Which of the crystals of space group Cmmm that contain copper has the wanted Fermi velocity

Among 9 crystals of space group Cmmm that contain copper, we look for one with a Fermi velocity within 0.070 ×10⁵ m/s of 2.242 ×10⁵ m/s. Calculations with LDA in SIESTA are run for one candidate at a time. The geometry of each crystal was taken from a previous relaxation with PBE.

Each candidate's mean atomic mass is already available, as the table shows.

```
candidate  mean atomic mass (u)
CoCu                         61
CoCu2Pt                      95
CoNi2Cu                      60
CuIr                        128
CoNiCu2                      61
CuPt                        129
NiCu2Pt                      95
CoCu2Ag                      73
NiCu                         61
```

Earlier results for crystals of space group Cmmm that contain copper show that those with a higher mean atomic mass mostly have a higher Fermi velocity. This guides the choice. The search starts with CoNiCu2, which gives 2.324 ×10⁵ m/s. This is too high, so the next candidate should have a lower mean atomic mass: CoNi2Cu, with 60 u. It gives 2.200 ×10⁵ m/s. This crystal meets the target of 2.242 ×10⁵ m/s within the tolerance, so it is the one we wanted.